Using PBEsol+D3 in SIESTA 5.4.2, we calculate the band gap of one candidate after another from 9 crystals of space group R-3c until one comes within 0.200 eV of 5.090 eV. For each candidate, the formation energy is already known from previous calculations. These values are collected below.

| candidate | formation energy (eV/atom) |
|---|---|
| CaCO3 | −2.392 |
| LaAlO3 | −3.576 |
| Al2O3 | −3.181 |
| KBiO3 | −1.159 |
| In2O3 | −1.681 |
| LaAlS3 | −1.790 |
| LaAlSe3 | −1.393 |
| LiBiO3 | −1.220 |
| Lu2S3 | −2.188 |

Within crystals of space group R-3c, earlier calculations suggest that a higher formation energy usually comes with a smaller band gap. That tendency guides which candidate is tried next.

The first candidate is LaAlSe3, whose band gap comes out as 0.695 eV. That is too low, so the next candidate is a crystal with a lower formation energy: Al2O3, whose formation energy is −3.181 eV/atom. It gives 6.035 eV. The result is above the target. We therefore move to a higher formation energy and take Lu2S3 (−2.188 eV/atom), which gives 2.145 eV. Since the value falls short of the target, the next candidate should have a lower formation energy. This is CaCO3, at −2.392 eV/atom, which yields 4.958 eV. Since this agrees with 5.090 eV, the crystal sought has been found, after four runs.